The biaxial strain in the (100) plane at which the mean nearest-neighbour distance of Si3Ge5 (Pmm2) attains 2.409 Å, to within 0.002 Å, is to be determined. For this purpose, calculations are carried out with PBEsol using GPAW. The settings open to calculation are restricted to -1.5, -0.75, 0, +0.75 and +1.5 %.

The search is begun at -1.5 %, where 2.379 Å is obtained.

The value obtained so far is too low. Since stretching a crystal usually moves its atoms apart, the next run is made at 0 %, which gives 2.399 Å.

A linear estimate from the last two runs places the target at about +0.75 %. The run is therefore made at +0.75 %, the nearest available setting, and yields 2.408 Å.

With this result the target of 2.409 Å is reached within the tolerance, and the search is ended.